Calculations at the LDA level with CP2K were used to find the pressure for which the volume per atom of MoP (WC type) equals 13.44 Å³ to within 0.03 Å³. The search is limited to the values 0, 2.5, 5 and 10 GPa, at which calculations can be performed.

At 0 GPa, a value of 13.97 Å³ was obtained.

The value obtained so far was too high. Since pressure lowers the volume per atom, the search moved to 2.5 GPa, which gave 13.83 Å³.

A linear estimate based on the last two results places the target near 9.5 GPa. The closest available setting is 10 GPa, at which 13.45 Å³ was obtained.

This is within the tolerance, and the search was therefore ended.

The runs described above are summarized below in chronological order.

| pressure (GPa) | volume per atom (Å³) |
|---|---|
| 0 | 13.97 |
| 2.5 | 13.83 |
| 10 | 13.45 |